**Matching a set net spin moment per atom within a group of films that contain nitrogen**

This search covers 8 films that contain nitrogen. The goal is a net spin moment per atom of 0.26 μB, within 0.01 μB. Candidates are calculated one at a time with PBEsol in Quantum ESPRESSO. Earlier calculations give the density of states near the Fermi level of every candidate. These values are listed below.

```
candidate         crystal structure                    film  DOS within 0.2 eV of the Fermi level (states/eV per atom)
CrMo3C2N2(11-20)              P-3m1                   4.2 Å                                                      0.726
Ta2VN3(11-20)                     –   9 Å, V at the surface                                                      0.345
Ti4AlCoN2(11-20)              P-6m2                   4.4 Å                                                      0.705
HfTiN2(11-20)                 P-6m2                   7.4 Å                                                      0.462
Ti3CrCN3(010)                    Cm                   4.5 Å                                                      0.540
Ti3Cr2N5(11-20)                   –  7 Å, Cr at the surface                                                      0.465
Zr4CrN5(010)                   Immm                   6.8 Å                                                      0.342
TaVN2(11-20)                  P-6m2                   7.1 Å                                                      0.413
```

Earlier results for films that contain nitrogen show a trend. Those with a higher density of states near the Fermi level mostly have a smaller net spin moment per atom. We use this to choose the next candidate.

1. We begin with Ti3CrCN3(010), which gives 0.05 μB.
2. Too low. We move to a lower density of states near the Fermi level and choose Zr4CrN5(010) (0.342 states/eV per atom). The result is 0.26 μB.

The value agrees with 0.26 μB within the tolerance. So this crystal is the one we wanted.